Which of 14 crystals that contain copper has a net spin moment per atom of 0.375 μB, within 0.050 μB? To answer this, we calculate the net spin moment per atom of one candidate after another with HSE06 in the unnamed code. Earlier calculations provide the mean nearest-neighbour distance for every candidate. These values are collected below.

| candidate | structure | mean nearest-neighbour distance (Å) |
|---|---|---|
| FeCu3Se2S2 | Cmm2 | 2.30 |
| Al2NiCu3O6 | C2/m | 1.84 |
| MnAlCu2 | Heusler | 2.60 |
| NiCuO2 | R-3m | 1.84 |
| Mn3CuO4 | Fmmm | 1.93 |
| CoCu3 | Cu3Au type | 2.58 |
| Fe7Cu | Fm-3m | 2.62 |
| TiAlCu2 | P4/mmm | 2.60 |
| NiCu3O4 | Fmmm | 1.89 |
| Ba2CuP2O8 | C2/m | 1.74 |
| SrCuO2 | Cmcm | 2.08 |
| MnCu2SiS4 | Pmn2_1 | 2.22 |
| MnCu3Se2S2 | Cmm2 | 2.27 |
| MnCuAgSiTe4 | I-4 | 2.60 |

Since earlier results for crystals that contain copper show that a larger mean nearest-neighbour distance mostly accompanies a larger net spin moment per atom, we let the mean nearest-neighbour distance guide the choice.

The search starts at Ba2CuP2O8, whose calculated net spin moment per atom is 0.077 μB. The value lies below the target, which points to a crystal with a larger mean nearest-neighbour distance. For NiCu3O4, with 1.89 Å, the result is 0.375 μB. This meets the requirement, and the search is complete after two runs.